We search 9 films with (10-10) faces for an electron affinity of 1.923 eV within 0.100 eV, running LDA in Quantum ESPRESSO 7.5 on one candidate after another. Earlier calculations supply the band gap for every candidate. The table collects these values.

```
candidate       crystal structure                     film  band gap (eV)
Al4As3N(10-10)                  –   14 Å, N at the surface            0.9
ScAlN2(10-10)                R-3m                    3.5 Å            1.6
GaAs(10-10)                     –  10 Å, As at the surface            0.9
InN(10-10)               wurtzite                    6.1 Å            0.6
GaCuO2(10-10)            P6_3/mmc                   10.2 Å            0.9
AlAs(10-10)                     –  14 Å, As at the surface            1.4
Cs2ZrF6(10-10)              P-3m1                   16.1 Å            6.8
SiGe3(10-10)               P6_3mc         13.6 Å, H-capped            0.6
InSb(10-10)              wurtzite                    3.9 Å            1.1
```

Earlier results for films with (10-10) faces show that a larger band gap mostly goes with a smaller electron affinity. This guides the choice of the next candidate. The first calculation, for Al4As3N(10-10), returns an electron affinity of 4.000 eV. Above target. Next comes ScAlN2(10-10), with a larger band gap (1.6 eV), and the result is 2.983 eV. Too high. The next choice is Cs2ZrF6(10-10), with a larger band gap of 6.8 eV, and it returns 0.798 eV. The search ends without a match. The results so far and the search rule put the wanted crystal at a band gap between 1.6 eV and 6.8 eV, but no untried candidate falls in that range. The closest result belongs to ScAlN2(10-10), at 2.983 eV.